## Searching crystals of three elements for a given electronic permittivity

I have 8 crystals of three elements to choose from and want one with an electronic permittivity of 2.36, within 0.20. The electronic permittivity is calculated with PBEsol in the unnamed code, candidate by candidate. From earlier calculations I already know the band gap of each candidate:

```
candidate,structure,band gap (eV)
YIn3O6,R3,2.0
MgTiO3,P4mm,2.9
MgGeN2,R-3m,2.4
SiSn5C6,P31m,1.5
GeSnS4,I-4,2.0
MgZnF4,I4_1md,4.6
Y2InN3,P-3m1,1.2
YAuS2,R-3m,1.6
```

Among crystals of three elements, a larger band gap mostly goes with a lower electronic permittivity, as earlier results show. This tells me which candidate to try. The first candidate is YAuS2. Its electronic permittivity comes out as 6.42. Since the value is too high, I choose a crystal with a larger band gap, namely MgTiO3 at 2.9 eV. Its result is 4.22. That is too high, so I turn to a crystal with a larger band gap: MgZnF4, whose band gap is 4.6 eV. It gives 2.31. This is the crystal I was looking for, so the search ends here.